This part of the report searches 10 mercury-doped crystals for one with a change in volume per atom of 2.126 %, within 0.100 %, and the change in volume per atom of each candidate is calculated in turn with r2SCAN+rVV10 in the unnamed plane-wave code.

The following table summarises the distance to the site's neighbours of each candidate as known from earlier calculations.

<table>
<tr><th>candidate</th><th>crystal structure</th><th>defect</th><th>mean distance to neighbours (Å)</th></tr>
<tr><td>GaIn5N6</td><td>P31m</td><td>Hg-doped, cell of 36 atoms</td><td>2.301</td></tr>
<tr><td>Bi3SbTe5Se</td><td>Cm</td><td>Hg-doped, cell of 40 atoms</td><td>3.328</td></tr>
<tr><td>In2Si2O7</td><td>C2/m</td><td>Hg-doped, cell of 33 atoms</td><td>2.311</td></tr>
<tr><td>ScAlGaInO6</td><td>R3</td><td>Hg-doped, cell of 40 atoms</td><td>2.237</td></tr>
<tr><td>ZnAg2SiO4</td><td>Pc</td><td>Hg-doped, cell of 32 atoms</td><td>2.231</td></tr>
<tr><td>CaAl2O4</td><td>P2_1/m</td><td>Hg-doped, cell of 56 atoms</td><td>2.145</td></tr>
<tr><td>Ga4CdO7</td><td>C2/c</td><td>Hg-doped, cell of 24 atoms</td><td>2.181</td></tr>
<tr><td>ScGaInSb3</td><td>I4mm</td><td>Hg-doped, cell of 30 atoms</td><td>2.994</td></tr>
<tr><td>AlGa2In3N6</td><td>Cm</td><td>Hg-doped, cell of 36 atoms</td><td>2.248</td></tr>
<tr><td>GeBi2Te4</td><td>R-3m</td><td>Hg-doped, cell of 28 atoms</td><td>3.339</td></tr>
</table>

The choice of candidates was guided by earlier results for mercury-doped crystals, which show that those with a larger distance to the site's neighbours mostly have a smaller change in volume per atom.

The first calculation was done for Hg-doped In2Si2O7, and the result is 1.062 %. This is too low, so the next candidate should have a smaller distance to the site's neighbours: Hg-doped CaAl2O4, with a distance to the site's neighbours of 2.145 Å, which gives 3.158 %. A linear estimate from the last two results places the target near a distance to the site's neighbours of 2.227 Å. Among the candidates left, Hg-doped ZnAg2SiO4 is closest at 2.231 Å, and its result is 1.777 %. As this is too low, a crystal with a smaller distance to the site's neighbours was needed, so Hg-doped Ga4CdO7 (distance to the site's neighbours of 2.181 Å) came next and gave 2.073 %. As this falls within the allowed deviation from 2.126 %, this crystal is the one that was sought, and the search stopped here.